At which strain along [100] under uniaxial stress does the maximum zone-centre phonon frequency without LO shift of GeO2 (rutile) come to 812.1 cm⁻¹, within 0.7 cm⁻¹? This is found out here by a series of calculations with PBEsol, carried out in Quantum ESPRESSO 7.5. For this question, the settings at which runs can be carried out are -1, 0, +1 and +2 %, and no others.

A value of 816.7 cm⁻¹ is found in the first run, which is made at 0 %.

Here the result lies too high. To find out which way to go, a second run is needed, and it is made at +1 %. A value of 811.9 cm⁻¹ is obtained.

The target is therefore met within the tolerance, and the search ends here after two runs.

For exactly 812.1 cm⁻¹, a setting of about +0.96 % would be needed, if the runs are interpolated.